To find an electron affinity of 4.211 eV within 0.040 eV among 13 films that contain arsenic, candidates are calculated one at a time with r2SCAN in VASP. Values of band gap for all candidates, taken from earlier calculations, are as follows.

```
candidate           crystal structure    film  band gap (eV)
AlGa2As3(010)                  Cmc2_1  10.4 Å          1.509
Ga3In3Sb2As4(010)                  Cm   6.4 Å          0.282
MgSiAs2(110)                    I-42d   6.3 Å          0.606
In3As2P(100)                    I-4m2   6.4 Å          0.754
In2AgAsSe2(100)                 I-4m2   4.3 Å          0.552
AlGa3As3P(010)                     Cm   9.9 Å          1.131
Ga5Sb2As2P(11-20)                 R3m   6.2 Å          0.458
Al2GaAs2P(11-20)                 P3m1   7.9 Å          1.501
Al3Ga3Sb2As3P(010)                 Cm  12.3 Å          1.111
Ga6Sb2AsP3(100)                    C2  12.3 Å          1.102
Al2BAs3(010)                     Imm2  17.1 Å          0.851
Ga2SbAs(11-20)                   P3m1   4.2 Å          1.756
Al3As2P(100)                    I-4m2  10.0 Å          1.188
```

Previous results for films that contain arsenic link a larger band gap mostly to a smaller electron affinity, and the choice is based on this.

The search begins with Ga5Sb2As2P(11-20), with an electron affinity of 4.691 eV. Too high. The next candidate has a larger band gap: AlGa3As3P(010), at 1.131 eV, gives 4.244 eV. This crystal matches the target of 4.211 eV within tolerance and is the one sought, found after two runs.